**Which thickness of a film with (10-10) faces gives InN (wurtzite) the electron affinity we want?**

We want to know at which thickness of a film with (10-10) faces the electron affinity of InN (wurtzite) comes to 4.42 eV, allowing 0.02 eV either way. HSEsol calculations in the unnamed plane-wave code will tell us. For the geometry, we used structures that had already been relaxed with PBEsol. You can only run the calculation at the following settings: 6.1, 9.2, 12.3 and 15.3 Å.

We start at 15.3 Å and get 4.88 eV. Our first run sat at the end of the range of settings, and its value came out too high. Only settings on one side remain, so we try 9.2 Å next, which gives 4.68 eV. The result moved the right way without reaching the target. A run further on, at 6.1 Å, gives 4.41 eV. That meets the target of 4.42 eV within the tolerance, and the search ends.